This section locates the biaxial strain in the (010) plane at which the calculated net spin moment per atom of Mn5FeSn2 (Amm2) equals 1.34 μB, within 0.01 μB. All runs use PBE in the unnamed code. No setting other than -2.4, -1.2, 0, +1.2 and +2.4 % can be sampled.

The search begins at 0 %, with a result of 1.31 μB. The value is too low. To learn which way to move, a second run at +1.2 % is made, giving 1.34 μB. This value falls inside the tolerance, which concludes the search.